The task in this entry is to find, among 11 crystals that contain niobium, one whose shear modulus is 177 GPa within 4 GPa. Each candidate is calculated separately with PET-OMat-S in UPET. The formation energy of each candidate is known from earlier calculations and is listed below.

```
candidate            formation energy (eV/atom)
TaNbN2 (Pbcm)                            -1.091
Nb3W5 (R32)                               0.103
NbMo2Si6 (C222)                          -0.479
TaNb3Si4C8 (I-4m2)                        0.194
TiNbAl2Cu4 (P4/mmm)                      -0.203
HfNbAlC (P-3m1)                          -0.626
Ti2NbPt (Heusler)                        -0.549
Ta5NbPtIr (Pmm2)                         -0.459
TaNb3Co12 (P4/mmm)                       -0.174
NbAl6W (Cmmm)                            -0.278
Nb6W (Fmmm)                              -0.004
```

I choose candidates with the help of earlier results for crystals that contain niobium: in these, the formation energy and the shear modulus mostly move in opposite directions, so a higher formation energy points to a lower shear modulus. A first calculation, for TaNb3Co12, gives a shear modulus of 111 GPa. Since the result lies below the target, I choose a candidate with a lower formation energy. It is HfNbAlC (-0.626 eV/atom), and the result is 101 GPa. Contrary to the rule of thumb, HfNbAlC lands further from the target. The formation energy evidently does not decide everything, and the search goes on. To bring the value up I take TaNbN2, whose formation energy of -1.091 eV/atom is lower. It yields 177 GPa. So this is the crystal the search was meant to find.